This section looks for a mean nearest-neighbour distance of 2.719 Å among 10 crystals of space group F-43m, with a tolerance of 0.020 Å. Calculations use SevenNet-0 in SevenNet 0.13.0 and are done one by one.

The candidates and their known mean atomic mass are listed here.

| candidate | mean atomic mass (u) |
|---|---|
| LiCoIrSi | 72 |
| BaSrHfNbO6 | 59 |
| CaHfSnPbO6 | 64 |
| SrZrSnPbO6 | 60 |
| MnNiRhSn | 84 |
| Zn2GaPt | 99 |
| CsRbSnCl6 | 61 |
| HfSiO4 | 45 |
| HfPt5 | 192 |
| RbKHfCl6 | 57 |

In earlier results for crystals of space group F-43m, mean atomic mass and mean nearest-neighbour distance mostly rise together. We pick candidates with this in mind.

1. We start with LiCoIrSi, which gives 2.467 Å.
2. Too low. Next is Zn2GaPt, whose mean atomic mass is higher at 99 u. The result is 2.707 Å.

This meets the target of 2.719 Å. The search ends here.